Among 10 crystals of space group Immm, one with a transverse speed of sound of 1.713 km/s to within 0.100 km/s is sought. Candidates are calculated one after another, using PET-MAD-S 1.6 in UPET 0.3.1. The candidates and their mean nearest-neighbour distance, known from earlier calculations, are as follows.

| candidate | mean nearest-neighbour distance (Å) |
|---|---|
| Y2Sc2InN5 | 2.3045 |
| ZrTi2N3 | 2.1400 |
| GaIn2Se3 | 2.8641 |
| InAs | 2.8432 |
| VPt2 | 2.6814 |
| Y2InN3 | 2.3864 |
| Cd2HgF6 | 2.3392 |
| TaNb2C3 | 2.2244 |
| Sc3In2N5 | 2.2523 |
| Sn3Se2S | 2.9559 |

The selection relies on a trend seen in earlier results for crystals of space group Immm: a larger mean nearest-neighbour distance mostly accompanies a lower transverse speed of sound.

The first calculation, for Y2Sc2InN5, gives 4.596 km/s.

As the result lies above the target, Sn3Se2S is chosen next for its larger mean nearest-neighbour distance of 2.9559 Å. It yields 1.670 km/s.

The result agrees with the target of 1.713 km/s within the tolerance, and this crystal is therefore the one that was sought.